Exercise: find the share of Ge replaced by Si for which the volume per atom of LiFe6Ge4 (R-3m) equals 11.97 Å³ to within 0.04 Å³. We use PBEsol, as implemented in GPAW 26.7.0. Only the settings 0, 25, 50, 75 and 100 % are available for the calculations.

The first run is at 0 %. It gives 12.36 Å³. The first setting lies at the end of the range. Its value is too high. So the search continues on the one side that is left, with 25 %. This gives 12.14 Å³.

A straight line through the last two runs reaches the target at about 44 %. The nearest available setting is 50 %. It gives 11.95 Å³. That is close enough to 11.97 Å³. No further run is needed.